The aim is to find the pressure at which the band gap of MgGeO3 (C2/c) reaches 2.540 eV, within 0.008 eV. This is determined by calculations with PBE in VASP 6.6.1. No settings other than 0, 1.5, 3, 4.5 and 6 GPa are accessible in the calculations.

The search was started at 0 GPa, where a value of 2.504 eV was obtained.

The first run was made at the extreme end of the available settings, and its result was too low. Only settings on one side therefore remain, and 3 GPa was taken next. It gave 2.583 eV.

From a straight line through the last two points, the target is expected at approximately 1.4 GPa, so the nearest available setting, 1.5 GPa, was used next, giving 2.543 eV.

This lies within the tolerance, and the search was completed.